The goal is a uniaxial stress of 0.320 GPa for LiMg2 (P6_3/mmc), within 0.070 GPa. We change the strain along [0001] under uniaxial stress and calculate the uniaxial stress with MEAM, using LAMMPS. The available settings are -2, -1, +1 and +2 %. No other values can be used.

Run 1 is at -1 %. We get -0.365 GPa.

The current value is too low. Because more stretching needs more tensile stress, the next setting is +1 %. This run gives 0.347 GPa.

That meets the target of 0.320 GPa. No more runs are needed.

By interpolation between the runs, the value 0.320 GPa lies at about +0.92 %.